**Screening crystals of space group R-3m by elastic constant C11**

Among 11 crystals of space group R-3m, we look for one with an elastic constant C11 of 144.7 GPa, within 20.0 GPa. The elastic constant C11 is calculated for one candidate at a time with PBEsol in VASP 6.6.1.

Here is the mean nearest-neighbour distance for each candidate, as found in earlier calculations.

```
candidate	mean nearest-neighbour distance (Å)
MgHgO2	2.0196
Cs2Pb2O3	2.4649
KLaTe2	3.2838
TiCrC2	2.0574
Cs2Sn2O3	2.3823
Cs2Ge2O3	2.2455
ZrHfN2	2.2463
AuPt	2.8025
InAgS2	2.6612
Sc2AlInN4	2.1897
TaNbC2	2.2186
```

Among crystals of space group R-3m, a larger mean nearest-neighbour distance has mostly gone together with a lower elastic constant C11 in earlier results, and the search makes use of this. For TaNbC2, tried first, the elastic constant C11 is 620.8 GPa. This is too high, so the next candidate should have a larger mean nearest-neighbour distance: KLaTe2, with 3.2838 Å. It gives 52.4 GPa. This is too low, so the next candidate should have a smaller mean nearest-neighbour distance: InAgS2, with 2.6612 Å. It gives 132.2 GPa. With this, the target of 144.7 GPa is met within the tolerance, and the search among the crystals is over.